PET-OMat-S+D3(BJ) calculations in UPET 0.3.1 are used to find the pressure at which AlInAsP (Pmm2) has a volume per atom of 24.01 Å³, to within 0.02 Å³. Runs are limited to 0, 0.5, 1 and 1.5 GPa.

Run 1 at 0.5 GPa yields 23.83 Å³. So far the result is too low. Because pressure lowers the volume per atom, the search moves to 0 GPa. The result there is 24.00 Å³. That lies close enough to the target of 24.01 Å³, and the search stops here after two runs.